### Search among crystals that contain molybdenum for a specified formation energy

A crystal with a formation energy of -0.1240 eV/atom, within a tolerance of 0.0200 eV/atom, is sought among 10 crystals that contain molybdenum. Calculations are performed one crystal at a time, with PBEsol in the unnamed plane-wave code.

For each candidate, the mean nearest-neighbour distance has been obtained in earlier calculations. These values are listed here.

| candidate | structure | mean nearest-neighbour distance (Å) |
|---|---|---|
| W2Mo3N5 | P-6m2 | 2.1578 |
| MnCo2MoP2 | Pmn2_1 | 2.2589 |
| CoNiMo6B6 | C2/m | 2.0803 |
| CrMoP2 | P-6m2 | 2.3526 |
| Nb5Mo3 | P4/mmm | 2.7558 |
| TaNbCo8Mo2 | P3m1 | 2.4337 |
| TiMo3 | Pm-3n | 2.5676 |
| BaMoSb2 | I4/mmm | 2.9781 |
| Cr2W3MoN6 | R3 | 2.1009 |
| Zr2Mo3N5 | P-6m2 | 2.1849 |

Earlier results for crystals that contain molybdenum show that those with a larger mean nearest-neighbour distance mostly have a higher formation energy. This is used to guide the choice of candidates.

Starting with CoNiMo6B6, a value of -0.5653 eV/atom was obtained.

Being below the target, the result points to a larger mean nearest-neighbour distance. For TaNbCo8Mo2 (mean nearest-neighbour distance 2.4337 Å), the calculation gave -0.1303 eV/atom.

With this result inside the tolerance, the search among the crystals was concluded after two runs.